At which pressure does the lattice parameter a of LaAs (rock salt) reach 6.149 Å, within 0.005 Å? Calculations with r2SCAN in GPAW 26.7.0 answer this. Only the values 0, 1, 2 and 4 GPa can be sampled in the calculations.

The starting point is 0 GPa. It gives 6.202 Å.

The last value was too high. It is known that pressure usually shortens the lattice parameters. This points to 2 GPa as the next setting. The run gave 6.146 Å.

This result lies close enough to the target of 6.149 Å. The search stops after two runs.